The task is to find out at which pressure the volume per atom of Pb5Te4S (I4/mmm) equals 33.09 Å³, within 0.08 Å³, using calculations with PBE in VASP. We can only run the calculations at the following settings: 0, 0.5, 1, 1.5 and 2 GPa. Values in between are not available.

We start at 1.5 GPa and get 32.72 Å³. Our result is too low, so we need to move the setting. We know that pressure lowers the volume per atom. That points us to 1 GPa, which gives 33.09 Å³. So the answer is 1 GPa, where the value is 33.09 Å³. That took two runs in all.